Pressure needed to reach a target refractive index at 193 nm in GeCl3 (R-3)

At which pressure does the refractive index at 193 nm of GeCl3 (R-3) reach 2.40, within 0.01? This is answered here by calculations with HSE06+D3 in VASP. The data set covers the settings 0, 1, 2, 3 and 4 GPa and no others.

The first run, at 0 GPa, gives 2.16. Run one used an extreme setting and fell short of the target. With only one direction left to try, 1 GPa came next and gave 2.27. A straight line through the last two runs reaches the target at about 2.2 GPa. The nearest available setting is 2 GPa, which gives 2.36.

Going on in the same direction, the next calculation is at 4 GPa. It gives 2.42. The last two results, joined by a straight line, reach the target at about 3.3 GPa. Taking the nearest available setting, 3 GPa, gives 2.40. Since this lies within the tolerance, the search is finished.